The question is which of 14 crystals that contain tin reaches a bulk modulus of 189.29 GPa, within 6.00 GPa. We answer it by calculating one candidate after the other with PET-OMAD-S in UPET 0.3.1. For each candidate, the table lists the mean nearest-neighbour distance from earlier calculations.

<table>
<tr><th>candidate</th><th>structure</th><th>mean nearest-neighbour distance (Å)</th></tr>
<tr><td>MgSnPb4Se2S4</td><td>Pm</td><td>2.8301</td></tr>
<tr><td>ZrSnO4</td><td>P2_1/c</td><td>2.0684</td></tr>
<tr><td>Si3Ge2Sn3</td><td>R3m</td><td>2.5151</td></tr>
<tr><td>Si8GeSn3</td><td>Cm</td><td>2.4210</td></tr>
<tr><td>SnPbSe2</td><td>R-3m</td><td>2.9978</td></tr>
<tr><td>Ti4PdPt3Si2Sn2</td><td>Cmm2</td><td>2.5662</td></tr>
<tr><td>GeSnTeS</td><td>R3m</td><td>2.7926</td></tr>
<tr><td>Si6SnC3</td><td>Cm</td><td>1.9272</td></tr>
<tr><td>GeSn2Te2Se</td><td>P3m1</td><td>2.9385</td></tr>
<tr><td>AuPdSn8</td><td>C222</td><td>2.7930</td></tr>
<tr><td>MgCuSn</td><td>half-Heusler</td><td>2.6629</td></tr>
<tr><td>Si3Ge2SnC2</td><td>Cmm2</td><td>2.0844</td></tr>
<tr><td>Si4SnC5</td><td>Cm</td><td>1.9060</td></tr>
<tr><td>BaGe2Sn</td><td>Cmcm</td><td>2.9093</td></tr>
</table>

A useful guide comes from earlier results for crystals that contain tin. Those with a larger mean nearest-neighbour distance mostly have a lower bulk modulus, so we pick candidates with this in mind.

Our first candidate, Si8GeSn3, has a bulk modulus of 69.14 GPa. The result is below the target. We therefore try Si4SnC5, with a smaller mean nearest-neighbour distance of 1.9060 Å, and obtain 193.32 GPa. This crystal meets the requirement, which completes the search.